**Tuning the volume per atom of GaN (wurtzite) by strain along [0001] under uniaxial stress**

The volume per atom of GaN (wurtzite) should come to 11.374 Å³, within 0.010 Å³. The strain along [0001] under uniaxial stress that achieves this is sought with Stillinger-Weber in LAMMPS. Runs are possible only at -2, -1, 0, +1 and +2 %.

Starting at 0 % yields 11.483 Å³.

Current value: too high. It is known that stretching a crystal usually gives it more volume. Accordingly, −1 % comes next and gives 11.426 Å³.

By a linear estimate, the target lies near −1.9 %. The next run uses the nearest setting, −2 %, and returns 11.369 Å³.

Here the search ends, since the result is within the tolerance.